The task is to find the biaxial strain in the (0001) plane that brings the minimum direct gap of ScGa2InO6 (R3) to 2.58 eV. A deviation of up to 0.01 eV is accepted. We use PBE in CP2K. The available settings are 0, +0.8, +1.6 and +2.4 %. No others can be used.

We start at 0 %. The result is 2.60 eV. The search started from an extreme setting. That run gave a value that was too high. All remaining settings therefore lie on one side. The next choice was +1.6 %, which gave 2.47 eV. The target falls between the values at 0 % and +1.6 %. A run at +0.8 %, in between, gives 2.53 eV. The search stops here with no match. The results for 0 % and +0.8 % enclose the target of 2.58 eV, but neither is close enough. Of the two, 0 % is closer, with 2.60 eV. A linear estimate puts the target at about +0.23 %.